## Finding a target band gap among crystals of four elements

Search among 13 crystals of four elements for a band gap of 3.983 eV, tolerance 0.200 eV. Each candidate run separately with PBE0 in VASP 6.6.1. Structures were relaxed beforehand with a different method, r2SCAN. Each candidate's mean atomic mass is already available. Here it is.

| candidate | structure | mean atomic mass (u) |
|---|---|---|
| ScNbPb2O6 | P4/mmm | 64.83 |
| ScInSi2O7 | C2 | 29.81 |
| ScAg2BiS4 | P2/m | 74.74 |
| Ba2TiPbO6 | P4/mmm | 62.57 |
| Ga4In2As3P3 | Cm | 68.85 |
| Cd2HgTe2S | Imm2 | 118.78 |
| ZnPb3SeS3 | Pm | 107.77 |
| ZrHfSi2O8 | P2 | 37.82 |
| Cu2HgSiTe4 | Aem2 | 108.27 |
| Sr2SnPbO6 | Fm-3m | 59.71 |
| CdCu2GeS4 | Pmn2_1 | 55.05 |
| BaSrTi2O6 | P4/mmm | 41.67 |
| HfTiPb2O6 | P4/mmm | 73.68 |

Among crystals of four elements, earlier results link a higher mean atomic mass to a smaller band gap in most cases. The choice follows this.

Run 1 is ScInSi2O7. Its band gap comes out at 6.231 eV. Too high. Next comes ScNbPb2O6, whose mean atomic mass is higher at 64.83 u. Its result is 3.132 eV. Linear estimate for mean atomic mass: 55.21 u. CdCu2GeS4 is closest among those left, with 55.05 u. Value 2.449 eV. CdCu2GeS4 breaks the trend. Cannot rely on mean atomic mass alone. Search goes on. Under target, so lower mean atomic mass next. Candidate ZrHfSi2O8, mean atomic mass 37.82 u. Result: 6.159 eV. Linear estimate: mean atomic mass near 47.93 u. Nearest remaining candidate is BaSrTi2O6, at 41.67 u. Got 3.928 eV. This is the one. We stop here.